# The band gap of crystals that contain sodium and the search for a target value

The question is which of 8 crystals that contain sodium reaches a band gap of 4.2 eV, to within 0.1 eV. Each candidate is calculated in turn using r2SCANh in the unnamed plane-wave code. The crystal structures had been relaxed with PBE before these calculations. The following table gives the known mean atomic mass of each candidate.

```
candidate,structure,mean atomic mass (u)
NaAuO2,C2/m,63
NaLiTe,P4/nmm,53
NaAuTe,P4/nmm,116
NaCrO2,C2/m,27
NaMnO2,C2/m,27
CsNaTe,P4/nmm,94
NaAgTe,P4/nmm,86
NaCuTe,P4/nmm,71
```

The next candidate was chosen using a trend from earlier results for crystals that contain sodium: a higher mean atomic mass mostly goes with a smaller band gap. For the first candidate, NaCuTe, the result is 1.8 eV. The result is below the target, so we choose a crystal with a lower mean atomic mass, namely NaCrO2 (27 u). It gives 4.2 eV. This crystal is therefore the one the search was looking for.